The maximum zone-centre phonon frequency without LO shift of MoSeS (P-3m1) is calculated at several values of biaxial strain in the (0001) plane with MACE-MPA-0+D3(BJ) in MACE, until it reaches 433.7 cm⁻¹ to within 1.0 cm⁻¹. Calculations are available only at -4.5, -3, -1.5 and 0 %.

Starting at 0 %, the result is 424.7 cm⁻¹. With the first result too low at an end of the range, only one side of the settings was left to try. Setting -1.5 % came next and yielded 433.3 cm⁻¹. As this is within the tolerance around the target, the search ends.